Adjusting volume per atom to reach a set band gap for PbSe (rock salt)

Task: find the volume per atom at which the band gap of PbSe (rock salt) reaches 0.46 eV, within 0.02 eV. Calculations use BLYP+D4 in VASP. Calculations are restricted to the settings 26.951, 28.098, 29.244 and 30.391 Å³.

Run 1 at 28.098 Å³: 0.33 eV.

Since the value is too low and one run does not show the trend, the next run is at 26.951 Å³. Result: 0.19 eV.

Fitting a straight line to the last two results puts the target near 29.2 Å³. A run at 29.244 Å³, the nearest available setting, yields 0.45 eV.

That meets the target of 0.46 eV within the set tolerance, so no further runs are needed.